## Which pressure gives GeC (wurtzite) the lattice parameter c we want?

I want the lattice parameter c of GeC (wurtzite) to come to 5.280 Å, within 0.002 Å, and I search for the pressure that achieves this with PBEsol calculations in VASP 6.6.1. Keep in mind that the calculations cover just 0, 1.5, 3 and 4.5 GPa. Values in between were not computed.

My first run, at 0 GPa, gives 5.295 Å. With the value too high, I look at what we know: pressure usually shortens the lattice parameters. This points me to 1.5 GPa, and that run gives 5.281 Å. The result lies within the tolerance, so I am done after two runs.